Which of 11 sheets that contain cadmium has an in-plane Young's modulus of 24.50 N/m, within 0.90 N/m? Calculations with PBE in VASP answer this, one candidate at a time.

The mean nearest-neighbour distance of each candidate is already known from earlier calculations and is listed in the following table.

```
candidate  mean nearest-neighbour distance (Å)
ZnCdF4                                    2.12
CdSnTeSe                                  2.72
ZnCdI4                                    2.91
CdCl2                                     2.68
CdBr2                                     2.82
ZnCdBr4                                   2.69
CdF2                                      2.29
Cd2AsI                                    2.71
Cd2SeS                                    2.71
CdI2                                      3.04
ZnCdCl4                                   2.52
```

Earlier results for sheets that contain cadmium show that those with a larger mean nearest-neighbour distance mostly have a lower in-plane Young's modulus. This guides the choice among the candidates.

For the first candidate, ZnCdI4, the in-plane Young's modulus is found to be 19.41 N/m.

Being too low, this points towards a smaller mean nearest-neighbour distance. The candidate CdBr2, with a mean nearest-neighbour distance of 2.82 Å, gives 22.33 N/m.

Joining the last two results by a straight line suggests a mean nearest-neighbour distance of about 2.75 Å for the target. Among the crystals not yet calculated, CdSnTeSe, with 2.72 Å, lies nearest, and its result is 16.02 N/m.

The result for CdSnTeSe departs from the target, against the rule of thumb, which makes clear that the mean nearest-neighbour distance is not all that counts. The search proceeds nonetheless. To raise the result, a crystal with a smaller mean nearest-neighbour distance is chosen, namely CdCl2 at 2.68 Å, and it yields 24.17 N/m.

The value lies within the tolerance, so this is the crystal the search was meant to find.